For NaCl (rock salt), the pressure was sought at which the change in volume per atom equalled -17.2 % to within 0.6 %. All runs used PBEsol in Quantum ESPRESSO. Runs were possible only at 2, 4, 6 and 8 GPa.

Run one was done at 2 GPa and gave -6.3 %. The initial setting was at one end of the range, and the result was too high. All remaining candidates lay on one side of it. The next run used 4 GPa and gave -11.0 %. The last two runs, joined by a straight line, indicated about 6.6 GPa. At 6 GPa, the closest available, the result was -14.6 %. A straight line through the last two runs reached the target at about 7.4 GPa. The nearest available setting was 8 GPa, which gave -17.6 %. This was within the tolerance, and the search ended after four runs.